Crystals of space group P4mm with a chosen degree of spin polarisation near the Fermi level

Search among 12 crystals of space group P4mm for a degree of spin polarisation near the Fermi level of 48.79 %, within 3.00 %. Each degree of spin polarisation near the Fermi level is calculated separately, with PBE in CP2K 2026.2. The atomic positions and cells were relaxed with PBEsol before this step. Known beforehand: the mean atomic mass of every candidate.

| candidate | mean atomic mass (u) |
|---|---|
| Mn2Au2SbAs | 117 |
| Mn2Cu2SbAs | 72 |
| MnFeNiPt | 91 |
| Mn3Ni2Pt3 | 108 |
| Fe3Cu5 | 61 |
| Mn3In2Ru3C2 | 72 |
| BaYMnCuO5 | 47 |
| BaYCrCuO5 | 47 |
| InFeCuMo | 83 |
| TiSbO3 | 44 |
| VPbO3 | 61 |
| Mg2MnZnO4 | 29 |

Earlier data on crystals of space group P4mm help here. Those with a higher mean atomic mass tend to have a lower degree of spin polarisation near the Fermi level. So the mean atomic mass points to the next candidate.

First candidate: Mn3In2Ru3C2, giving 24.37 %. Too low. Next comes a crystal with a lower mean atomic mass, BaYMnCuO5 (47 u). Result: 71.05 %. The last result is too high. So a crystal with a higher mean atomic mass is next: Fe3Cu5, with 61 u. It gives 50.26 %. This crystal matches the target 48.79 %. The search stops after three runs.